For MoC (WC type), we searched for the pressure at which the Fermi velocity equals 5.922 ×10⁵ m/s to within 0.020 ×10⁵ m/s, using r2SCAN as implemented in the unnamed plane-wave code. Runs could be performed only at 0, 5, 10, 15 and 20 GPa.

The first run, at 0 GPa, gives 5.830 ×10⁵ m/s.

Because the first run was made at an extreme setting and its value came out too low, the search can move in one direction only. With 5 GPa, the result is 5.919 ×10⁵ m/s. That result lies within the tolerance, so the search stops after two runs.